### Crystals that contain antimony: a search on minimum optical phonon frequency

Target: a minimum optical phonon frequency of 184.52 cm⁻¹, within 3.00 cm⁻¹. The candidates are 9 crystals that contain antimony. We run r2SCAN+rVV10 calculations in VASP, one crystal after another. We already have bulk moduli for all candidates from earlier calculations. They are listed below.

| candidate | bulk modulus (GPa) |
|---|---|
| Al2In2SbP3 (Pm) | 69.86 |
| InBSbP (R3m) | 79.81 |
| AlGa2SbAs2 (P3m1) | 67.10 |
| NiSb2O6 (P-31m) | 158.40 |
| AlGaSbP (Pmm2) | 70.02 |
| GaIn3Sb4 (P-43m) | 46.68 |
| TaFeSb (half-Heusler) | 194.15 |
| Al3SbAs2 (I-4m2) | 70.64 |
| AlGa2SbP2 (P3m1) | 75.51 |

For crystals that contain antimony, earlier results link bulk modulus and minimum optical phonon frequency. A higher bulk modulus usually means a higher minimum optical phonon frequency. The choice follows that link.

We start with AlGa2SbAs2. The result is 33.81 cm⁻¹.

The value falls short. TaFeSb has a higher bulk modulus, namely 194.15 GPa. We calculate it and get 184.39 cm⁻¹.

This crystal matches the target within the tolerance. The search is done.